The question was which of 14 crystals of space group P4/mmm comes to a maximum atomic spin moment of 2.607 μB, within 0.100 μB. I calculated the maximum atomic spin moment one candidate at a time with PBEsol in Quantum ESPRESSO. Each candidate's mean nearest-neighbour distance was already available from earlier calculations, and the table below lists them.

```
candidate   mean nearest-neighbour distance (Å)
Sr2Ir2O5                                   2.14
FeCo7                                      2.45
Mn3NiN                                     2.00
FeNi                                       2.47
La2NiSnO6                                  2.10
Mn2GaRh                                    2.60
La3Al2FeO9                                 2.04
HfTi2PbO6                                  2.07
Mn2Ni5Pt                                   2.49
Mn2FePd                                    2.49
La2ZrNiO6                                  2.10
Sr2ZrVO6                                   2.10
LaMnAu2                                    2.87
MgCoPb2O4                                  2.06
```

In earlier results for crystals of space group P4/mmm, the ones with a larger mean nearest-neighbour distance mostly have a larger maximum atomic spin moment too, so I picked candidates with that in mind. I started with La2NiSnO6, whose maximum atomic spin moment came out at 0.413 μB. This was too low, which called for a larger mean nearest-neighbour distance. I chose Mn2Ni5Pt at 2.49 Å, and the result was 3.172 μB. The last two results, joined by a straight line, point to a mean nearest-neighbour distance of about 2.41 Å. Among the remaining crystals FeCo7 is closest, with 2.45 Å, and it gave 2.576 μB. This is therefore the crystal the search was meant to find, reached after three runs.